# Selecting by Young's modulus among crystals that contain indium

My question here is which of 11 crystals that contain indium reaches a Young's modulus of 122 GPa, with a tolerance of 8 GPa. I answered it by calculating candidates one after another with r2SCAN+D3(BJ) in the unnamed plane-wave code.

For each candidate I already have the formation energy from previous calculations, which the following table lists.

```
candidate	structure	formation energy (eV/atom)
Al3Ga2InAs6	P31m	-0.4992
InGeTe3	P-31m	-0.2681
YInO3	R32	-2.8466
YScInN3	P3m1	-1.4031
In4AsP3	Cm	-0.3626
Al3Ga2InN6	P31m	-1.0564
Sc2AlInN4	Cm	-1.4043
AlGaInN3	Cc	-0.8306
Sc3Ga2InN6	R3	-1.1903
Al3Ga2InP6	P31m	-0.5864
GaInCu2O4	P-3m1	-1.3680
```

My choice is guided by earlier results for crystals that contain indium, in which those with a higher formation energy mostly show a lower Young's modulus. The first candidate is Sc2AlInN4, with a Young's modulus of 355 GPa. Too high. The next choice is therefore In4AsP3, with a higher formation energy of -0.3626 eV/atom. Its result is 85 GPa. The straight line through the previous two points meets the target at a formation energy near -0.5054 eV/atom. I chose Al3Ga2InAs6, at -0.4992 eV/atom, as the nearest remaining candidate and found 106 GPa. This is too low, so I turned to a crystal with a lower formation energy: Al3Ga2InP6, whose formation energy is -0.5864 eV/atom. It gives 124 GPa. The search is over: this is the crystal that meets the target of 122 GPa.